A search among crystals that contain bismuth for a given formation energy

Among 11 crystals that contain bismuth, a crystal is sought whose formation energy is -0.846 eV/atom, to within 0.060 eV/atom. For this purpose the formation energy is calculated candidate by candidate with PBE using VASP 6.6.1. The mean atomic mass of each candidate is already known and is listed in the table below.

| candidate | structure | mean atomic mass (u) |
|---|---|---|
| NaScBi2Sb2 | Pm | 122 |
| BaAgBi | P6_3/mmc | 151 |
| BaHfBiP | R3m | 139 |
| ScRu2BiO6 | R3 | 55 |
| AlInBi2 | R-3m | 140 |
| Ba3Cr8Bi4 | P6_3mc | 111 |
| LiCuBi2O6 | R32 | 58 |
| SrCuBiSe3 | Cmcm | 100 |
| NiPdBi2 | Amm2 | 146 |
| YAl2BiO6 | R32 | 45 |
| Ba6Bi2PN | P-6m2 | 129 |

For crystals that contain bismuth, a higher mean atomic mass has mostly been found to go with a higher formation energy in earlier results, and the choice of the next candidate is guided accordingly.

1. A value of -0.781 eV/atom results for BaHfBiP, the first candidate.
2. This result is too high, so a crystal with a lower mean atomic mass is taken next: Ba6Bi2PN, with a mean atomic mass of 129 u. It gives -0.803 eV/atom.

The result lies within the tolerance of the target, so this is the crystal that was looked for, and the search is concluded after two runs.